Finding the strain along [11-20] under uniaxial stress that gives ZnCd2HgS4 (P3m1) its desired band gap

Calculations with HSE06@PBE, performed in GPAW, are used to locate the strain along [11-20] under uniaxial stress at which ZnCd2HgS4 (P3m1) has a band gap of 1.60 eV, within 0.01 eV. The geometries were not optimised in these calculations but taken from an earlier relaxation with PBEsol. Calculations are available only at the following settings: -3, -2, -1 and 0 %.

An initial run is made at -3 %, and it gives 1.53 eV. With the extreme setting of the first run giving too low a result, every remaining candidate lay on a single side of it. Of these, -2 % was tried next, and the calculation returned 1.57 eV. The two latest results, joined by a straight line, suggest about -1.2 %. At -1 %, the closest available value, the calculation gives 1.60 eV. This meets the target within the tolerance, and three runs were needed in all.